A search among crystals of space group P2/m for a prescribed volume per atom

Among 8 crystals of space group P2/m, a crystal is sought whose volume per atom equals 17.91 Å³ to within 0.30 Å³. Candidates are calculated one after the other with PBE in VASP.

Prior to the search, the mean atomic mass of each candidate is known. These values are given below.

| candidate | mean atomic mass (u) |
|---|---|
| GaCu7 | 64.3 |
| Li4FeCuO4 | 21.1 |
| GeSnSb4Te8 | 121.4 |
| NiCu5 | 62.7 |
| Mn2CoNi | 56.9 |
| HfTaNb2N4 | 75.2 |
| Hf4Si3Ge | 108.9 |
| Ti4Si3Ge | 43.5 |

The choice is guided by earlier results for crystals of space group P2/m, in which those with a higher mean atomic mass mostly also have a larger volume per atom.

1. The search begins with GeSnSb4Te8, which gives 31.20 Å³.
2. As the value exceeds the target, the next candidate is chosen with a lower mean atomic mass. This is NiCu5 (62.7 u), which yields 11.75 Å³.
3. A straight line through the last two results puts the target at a mean atomic mass of about 81.3 u. HfTaNb2N4 comes nearest among those left, at 75.2 u. It gives 11.01 Å³.
4. For HfTaNb2N4, the result deviates further from the target, which the rule of thumb does not predict. Factors other than the mean atomic mass evidently contribute, and the search continues. As the value falls short of the target, the next candidate is chosen with a higher mean atomic mass. This is Hf4Si3Ge (108.9 u), which yields 18.03 Å³.

This crystal is the one looked for, and no further candidates need to be examined.